# The formation energy across crystals of four elements and a match to the target

I went looking among 11 crystals of four elements for one with a formation energy of −0.4198 eV/atom (tolerance 0.0800 eV/atom), running VASP 6.6.1 with PBEsol on one candidate after another. The table below gives the mean atomic mass of each candidate, known before the search.

```
candidate    structure  mean atomic mass (u)
Zn3Cd3SeS5        P3m1                    64
CdPb2Te2Se        P3m1                   143
K4I2BrCl        I4/mmm                    66
InAuPtSn          P3m1                   156
NaYSn2O6        P4/mmm                    45
ZrTa5Si3C3          Cm                    93
LaInRh2Sb         I4mm                   116
Sc2Zn2CdO6         R3m                    39
BaHf2SnO6       P4/mmm                    71
Cu5Ag4Sn2Sb         Cm                    92
Mg2AlCuS4        I-42m                    33
```

Among crystals of four elements, a higher mean atomic mass has mostly gone with a higher formation energy in earlier results. I let that steer which candidate to try.

For Zn3Cd3SeS5, my first calculation, I got −0.6699 eV/atom. As the last result was too low, the search moved to a higher mean atomic mass and took BaHf2SnO6 (71 u), giving −3.0065 eV/atom. This didn't follow the rule: BaHf2SnO6 took me further from the target. Evidently mean atomic mass doesn't decide everything, so I continued. As the last result was too low, the search moved to a higher mean atomic mass and took InAuPtSn (156 u), giving −0.3922 eV/atom. That makes this the crystal I was after, matching −0.4198 eV/atom closely enough.